# Finding the number of layers at which BiTeCl (P6_3mc) reaches a given energy above the bulk

At which number of layers does the energy above the bulk of BiTeCl (P6_3mc) come to 0.387 J/m², to within 0.006 J/m²? We answer this question with PBE+D3(BJ) calculations in GPAW 26.7.0. Only the settings 1, 2, 3 and 4 layers may be used for runs. Intermediate values are not accessible.

At 4 layers, the initial run gives 0.420 J/m². The first run was made at the extreme setting, and the value obtained is too high. Only settings on one side remain, so 2 layers is taken next. It gives 0.348 J/m². The target lies between the results at 2 layers and 4 layers. We therefore try 3 layers, which lies between them, and obtain 0.387 J/m². This value is close enough to 0.387 J/m², and the search is complete after three runs.

All of the runs described so far are summarised below in the order of their execution.

```
layers	energy above the bulk (J/m²)
4	0.420
2	0.348
3	0.387
```